The aim is to find, among 14 crystals that contain carbon, a crystal whose bulk modulus equals 192.8 GPa to within 6.0 GPa. Candidates are evaluated successively by PET-OMAD-S calculations with UPET.

Earlier calculations provide the volume per atom for every candidate, as summarised in the following table.

| candidate | volume per atom (Å³) |
|---|---|
| NbV5C3 (P31m) | 11.132 |
| TiMo3C4 (C2/m) | 10.071 |
| Hf2SiC (R-3m) | 15.264 |
| TaGaC2 (P6_3mc) | 13.369 |
| Ta2C3 (Pnma) | 10.640 |
| Zr3CN2 (C2/m) | 12.101 |
| Ti3InC (Pm-3m) | 14.808 |
| ZrMo3C2N2 (P-3m1) | 10.671 |
| Sr2LiCBr (P4/mmm) | 23.946 |
| Nb3V3CN5 (Cm) | 9.506 |
| Ta4MoC5 (C2/m) | 10.812 |
| HfInC2 (P2/m) | 12.928 |
| HfMoAsC (P3m1) | 14.084 |
| Zr3MoC4 (C2/m) | 11.930 |

For crystals that contain carbon, prior data suggest that the volume per atom and the bulk modulus move in opposite directions: a larger volume per atom mostly coincides with a lower bulk modulus. This relation is used to guide the search.

1. The initial candidate, Ta4MoC5, returns a bulk modulus of 301.1 GPa.
2. This result is too high, so a crystal with a larger volume per atom is chosen next: Hf2SiC, with a volume per atom of 15.264 Å³. It gives 156.2 GPa.
3. A linear estimate places the target at a volume per atom of about 14.139 Å³. Among the candidates still available, HfMoAsC (14.084 Å³) lies nearest and returns 192.2 GPa.

This crystal is therefore the one sought, and the search ends after three runs.